Finding a chosen transverse speed of sound among crystals of space group Pmm2 that contain tin

The target is a transverse speed of sound of 1.801 km/s, within 0.100 km/s. There are 14 crystals of space group Pmm2 that contain tin to choose from. Candidates are calculated one by one, using MACE-MPA-0 in MACE 0.3.16. We start from known values. Earlier calculations give the volume per atom of all candidates, listed here.

| candidate | volume per atom (Å³) |
|---|---|
| CoAg2Sn | 17.02 |
| HfSi2Ge2Sn3O16 | 10.65 |
| TiSi2Ge4SnO16 | 9.73 |
| Cu6Ag6Sn3Sb | 17.21 |
| Ni2AgSn | 14.97 |
| Ag5PdSn2 | 18.89 |
| In3Cu4Sn | 18.33 |
| HfAg5Sn2 | 19.67 |
| NiCu2Ag3Sn2 | 16.76 |
| CuPd2Sn | 15.91 |
| Zn2Cd2GeSnO8 | 12.81 |
| NaLaSn2O6 | 13.62 |
| GeSnPb3C3 | 20.70 |
| SrCaSn2O6 | 13.83 |

The choice is guided by earlier results. In crystals of space group Pmm2 that contain tin, the volume per atom and the transverse speed of sound mostly move in opposite directions. A larger volume per atom points to a lower transverse speed of sound.

Start with TiSi2Ge4SnO16. The calculation gives 4.894 km/s. That is too high. So the next crystal should have a larger volume per atom. The choice is In3Cu4Sn, with a volume per atom of 18.33 Å³. It gives 1.477 km/s. A linear estimate from the last two results gives a volume per atom of about 17.51 Å³. Cu6Ag6Sn3Sb is nearest among those left. Its volume per atom is 17.21 Å³, and it gives 1.419 km/s. Cu6Ag6Sn3Sb shows the limits of the guide. Its result is further from the target. The volume per atom does not explain everything. The search goes on. To bring the value up, a crystal with a smaller volume per atom is chosen: CuPd2Sn, at 15.91 Å³. It gives 1.792 km/s. The value lies within the tolerance. The crystal we wanted has been found.